The search covers 14 crystals with the fluorite structure. Mean nearest-neighbour distance is calculated successively with PET-OMat-S in UPET until a value within 0.04 Å of 2.17 Å is found.

Known values of mean atomic mass for all candidates:

```
candidate  mean atomic mass (u)
TiBr2                     69.22
TiH2                      16.63
TiF2                      28.62
TiAl2                     33.94
CoMo2                     83.61
CrH2                      18.00
MgF2                      20.77
LuN2                      67.66
TiCl2                     39.59
HfH2                      60.17
IrSi2                     82.80
NiAs2                     69.51
IrMo2                    128.04
VH2                       17.65
```

Among crystals with the fluorite structure, a higher mean atomic mass has mostly gone with a larger mean nearest-neighbour distance in earlier results, and the search uses this.

First calculated: TiF2, with a mean nearest-neighbour distance of 2.25 Å.

The result exceeds the target. The next choice, MgF2, has a lower mean atomic mass of 20.77 u and gives 2.16 Å.

This crystal fits the search, which ends after two runs.